### Screening of crystals of two elements for a target maximum zone-centre phonon frequency without LO shift

Among 15 crystals of two elements, we seek a crystal whose maximum zone-centre phonon frequency without LO shift equals 163.81 cm⁻¹ to within 20.00 cm⁻¹. Candidates are calculated one after the other with BEEF-vdW, using VASP. For each candidate, the table below gives the volume per atom obtained in previous calculations.

```
candidate     structure  volume per atom (Å³)
TiAl3        Cu3Au type                 15.67
NiN         zinc blende                 10.32
VSe             WC type                 15.76
Ti3Co4           I4/mmm                 13.25
Cu2Rh         CdI2 type                 13.16
VO2            P4_2/mnm                 10.08
VMo           CsCl type                 14.54
ZnTe             P6_422                 27.39
TaPt             P4/mmm                 16.56
Ti3Sn        Cu3Au type                 18.08
TiSe            WC type                 17.38
Li2O       antifluorite                  8.26
Ti3Cu             Pm-3n                 15.67
CoN         zinc blende                  9.75
Cu2Mo            P6/mmm                 13.37
```

Among crystals of two elements, a larger volume per atom has mostly gone with a lower maximum zone-centre phonon frequency without LO shift in earlier results, and the choice is made accordingly.

1. Starting with Li2O, one obtains 594.51 cm⁻¹.
2. The value lies above the target. Choosing a larger volume per atom, the next candidate is Ti3Sn at 18.08 Å³, giving 237.56 cm⁻¹.
3. Since the value is too high, the search moves to a larger volume per atom and takes ZnTe (27.39 Å³), which yields 170.14 cm⁻¹.

The crystal thus meets the target of 163.81 cm⁻¹, and no further candidate is examined.